A search over crystals of space group C2/m for a given volume per atom

Calculations with MACE-MPA-0+D3(BJ) in MACE 0.3.16 are used to identify which of 13 crystals of space group C2/m has a volume per atom of 26.2 Å³, to within 0.6 Å³. They are done one candidate at a time.

The following table gives the known mean atomic mass of every candidate.

| candidate | mean atomic mass (u) |
|---|---|
| CdCu2SnO4 | 53 |
| Na2ZnSnO4 | 37 |
| Sc4AlGaN6 | 30 |
| InSe | 97 |
| AlIn4N5 | 56 |
| InCuBr4 | 83 |
| Sr2TaBiO6 | 66 |
| TaAsP | 96 |
| ZrWN2O2 | 56 |
| Ce3TiO8 | 50 |
| NbS2Cl2 | 46 |
| YSc2N3 | 37 |
| P2TeO8 | 29 |

The choice is guided by earlier results for crystals of space group C2/m, which show that those with a higher mean atomic mass mostly have a larger volume per atom.

We begin with NbS2Cl2, which gives 21.7 Å³. The result falls short of the target. The next candidate therefore has a higher mean atomic mass: Sr2TaBiO6 (66 u), which gives 15.0 Å³. The result for Sr2TaBiO6 moved away from the target, against the rule of thumb, so the mean atomic mass is not all that counts. The search continues. Since the value lies below the target, InSe follows, with its higher mean atomic mass of 97 u. It yields 26.4 Å³. This crystal is therefore the one that was sought, and the search ends here.